### Determination of the thickness of a film with (11-20) faces at which BeCdTeSe (P3m1) attains a given electron affinity

For BeCdTeSe (P3m1), the electron affinity depends on the thickness of a film with (11-20) faces. The aim is to find the setting that gives 3.349 eV within a tolerance of 0.009 eV, and PBE0@PBE calculations in GPAW 26.7.0 are used for this. The calculations were performed on structures previously relaxed with PBE. It is assumed that runs are possible at 6.2, 8.3, 10.4 and 12.5 Å and at no other settings.

First, the calculation is carried out at 10.4 Å. The result is 3.300 eV. This is too low, and from a single run the direction of the next step cannot be known. A second run is therefore made at 8.3 Å, giving 3.238 eV.

The change went the wrong way, and the search is turned around. At 12.5 Å, a value of 3.355 eV is found. This is within the tolerance, and the search is ended.

A summary of all runs is given in the following table, arranged in the order in which they were made.

| thickness (Å) | electron affinity (eV) |
|---|---|
| 10.4 | 3.300 |
| 8.3 | 3.238 |
| 12.5 | 3.355 |